The question now is at which strain along [001] under uniaxial stress the volume per atom of NaNdMgHg (F-43m) reaches 26.10 Å³, to within 0.01 Å³. I answer it with PBEsol calculations in VASP. For this question I work with the settings -2, -1, 0, +1 and +2 % only, because those are the ones at which a run can be done.

Starting at -1 %, I find 26.03 Å³.
Since the value is too low and stretching a crystal usually gives it more volume, I shift to 0 %. The result there is 26.10 Å³.
This is close enough to the target of 26.10 Å³, and the search ends after two runs.